### The ionisation energy of GaAlAs2 (R3m) as the thickness of a film with (11-20) faces is varied

In this exercise we ask at which thickness of a film with (11-20) faces the ionisation energy of GaAlAs2 (R3m) reaches 5.202 eV, within 0.003 eV. We answer the question with PBEsol calculations in VASP. Only 4, 6, 8 and 10.1 Å are available as settings for the runs, and any answer must be chosen from among them.

A first run at 8 Å gives a value of 5.193 eV. Because the result is too low and a single run says nothing about the direction, we add a run at 4 Å. The result is 5.444 eV.

Since the results at 4 Å and 8 Å bracket the target, the next run is at 6 Å, in between, and gives 5.201 eV. This lies within the tolerance of the target, so the search ends here.